**MoSnTe4 (P2_1/m): pressure required for a target volume per atom**

At which pressure does the volume per atom of MoSnTe4 (P2_1/m) come to 24.7 Å³, within 0.1 Å³? This is determined with PBE+D3(BJ) in the unnamed plane-wave code. Runs exist for 0, 1, 2, 3 and 4 GPa and for no other setting.

Starting at 3 GPa, the result is 25.3 Å³. The result is too high. It is known that pressure lowers the volume per atom, which points to 4 GPa. The run at 4 GPa gives 24.7 Å³. This lies within tolerance, so the search stops after two runs.